The question is which of 15 crystals that contain titanium has a formation energy of -1.18 eV/atom, within 0.04 eV/atom. We calculate the formation energy for one candidate at a time, with rev-vdW-DF2 in Quantum ESPRESSO.

The table below lists the mean atomic mass of each candidate, which is already known.

| candidate | mean atomic mass (u) |
|---|---|
| TiTaSe4 (P-3m1) | 90.78 |
| TiSnTe4 (P-3m1) | 112.83 |
| TiNbSeS3 (P3m1) | 52.65 |
| Zr2TiSe6 (P-3m1) | 78.24 |
| TiPt2SnSe6S2 (Cm) | 91.22 |
| TiNbW2Se8 (Pmm2) | 95.02 |
| TiPtSe3S (C2/m) | 85.32 |
| Ti3Se5S (P3m1) | 63.39 |
| Zr2TiWSe8 (C2/m) | 87.16 |
| TiSn3Se5S3 (P3m1) | 74.59 |
| ZrHfTiSe6 (P3m1) | 87.93 |
| Zr2TiMoTe8 (P2/m) | 112.26 |
| TiMo4Te6Se4 (P3m1) | 100.88 |
| Zr2TiWSe8 (P2/m) | 87.16 |
| TiSnTeSe3 (P2_1/m) | 88.52 |

Among crystals that contain titanium, a higher mean atomic mass mostly goes with a higher formation energy, as earlier results show. We use this to choose which candidate to calculate. The first candidate is TiSn3Se5S3. Its formation energy comes out as -0.59 eV/atom. Too high. The next candidate should have a lower mean atomic mass, so we take TiNbSeS3, whose mean atomic mass is 52.65 u. Result: -1.19 eV/atom. The search ends with TiNbSeS3, whose value of -1.19 eV/atom meets the target of -1.18 eV/atom, after two runs.